This section shows how the biaxial strain in the (001) plane needed for a density of 6.397 g/cm³ in Cd5Hg2Te6Se (Imm2) can be found by calculation. We accept a deviation of 0.009 g/cm³ and use Stillinger-Weber in LAMMPS. The calculations can be carried out only at the following settings: 0, +1, +2 and +3 %.

The first run, at +3 %, gives 6.339 g/cm³. Our result is too low, and we use what is known to decide the next step. As stretching a crystal usually lowers its density, the appropriate setting is +1 %. With it we obtain 6.450 g/cm³. A straight line through the last two results reaches the target at about +2.0 %. The nearest available setting is +2 %, which gives 6.393 g/cm³. The result meets the target of 6.397 g/cm³ within the tolerance, and no further runs are needed.